**Films with (100) faces with a specified ionisation energy**

Target: ionisation energy = 7.434 eV ± 0.100 eV. Candidates: 13 films with (100) faces. Method: PBEsol in GPAW, one candidate per run. Earlier calculations give the following values of mean nearest-neighbour distance for the candidates.

```json
[
  {"candidate": "In3SbAs2(100)", "crystal structure": "I-4m2", "film": "6.6 Å", "mean nearest-neighbour distance (Å)": 2.6690},
  {"candidate": "InB2P3(100)", "crystal structure": "Imm2", "film": "6.8 Å", "mean nearest-neighbour distance (Å)": 2.0392},
  {"candidate": "TeSe(100)", "crystal structure": "C2", "film": "22.3 Å", "mean nearest-neighbour distance (Å)": 2.6135},
  {"candidate": "AlInTl2Se4(100)", "crystal structure": "I-42m", "film": "4.0 Å", "mean nearest-neighbour distance (Å)": 2.6637},
  {"candidate": "MgCd2S3(100)", "crystal structure": "Pmn2_1", "film": "8.2 Å", "mean nearest-neighbour distance (Å)": 2.4312},
  {"candidate": "RbAuS(100)", "crystal structure": "–", "film": "10 Å, Au at the surface", "mean nearest-neighbour distance (Å)": 2.6465},
  {"candidate": "Al3As2P(100)", "crystal structure": "I-4m2", "film": "7.9 Å", "mean nearest-neighbour distance (Å)": 2.3942},
  {"candidate": "ZrO2(100)", "crystal structure": "P4_2/mnm", "film": "9.7 Å", "mean nearest-neighbour distance (Å)": 1.9993},
  {"candidate": "LiCuS2(100)", "crystal structure": "Pnnm", "film": "11.7 Å", "mean nearest-neighbour distance (Å)": 2.2900},
  {"candidate": "HfSnO4(100)", "crystal structure": "Cmmm", "film": "6.8 Å", "mean nearest-neighbour distance (Å)": 2.0006},
  {"candidate": "ZnCl2(100)", "crystal structure": "Pna2_1", "film": "6.4 Å", "mean nearest-neighbour distance (Å)": 2.2419},
  {"candidate": "HfTiO4(100)", "crystal structure": "P2_1", "film": "4.9 Å", "mean nearest-neighbour distance (Å)": 1.9133},
  {"candidate": "In2TeS(100)", "crystal structure": "Pmn2_1", "film": "4.2 Å", "mean nearest-neighbour distance (Å)": 2.6531}
]
```

Among films with (100) faces, a larger mean nearest-neighbour distance has in earlier results mostly gone with a lower ionisation energy. The choice of candidates follows this rule.

InB2P3(100) is calculated first. Its ionisation energy is 5.339 eV. Since the value lies below the target, HfTiO4(100) is chosen for its smaller mean nearest-neighbour distance of 1.9133 Å. It yields 7.371 eV. With this result the crystal matches the target of 7.434 eV within the tolerance, and the search stops.